## Linear thermal expansion coefficient at 300 K of crystals of space group P4/mmm: screening for a target value

Target: linear thermal expansion coefficient at 300 K of 22.90 ×10⁻⁶/K, within 0.70 ×10⁻⁶/K, among 10 crystals of space group P4/mmm. Method LDA, program VASP 6.6.1, one candidate per run.

Values of shear modulus for the candidates are known from earlier calculations and are given in the following table.

| candidate | shear modulus (GPa) |
|---|---|
| Sc2AsP | 64 |
| Ba2SeS | 26 |
| K2HCl | 12 |
| TiAlN2 | 206 |
| Mg4SiGe | 45 |
| HfTiH4 | 36 |
| Ca2TeSe | 31 |
| K4SeS | 10 |
| IrRu | 251 |
| MnFe | 171 |

Among crystals of space group P4/mmm, earlier results indicate that a higher shear modulus mostly goes with a smaller linear thermal expansion coefficient at 300 K. The choice of candidates was guided by this. TiAlN2 is calculated first: 6.95 ×10⁻⁶/K. This is too low, so a crystal with a lower shear modulus is taken next: HfTiH4, with 36 GPa. It gives 5.21 ×10⁻⁶/K. HfTiH4 does not follow the rule of thumb: its result moved away from the target. Factors besides the shear modulus matter. Search continued. Since the result is too low, K4SeS follows, its shear modulus being lower at 10 GPa. It gives 23.22 ×10⁻⁶/K. This result meets the target of 22.90 ×10⁻⁶/K, so the crystal sought has been found, after three runs.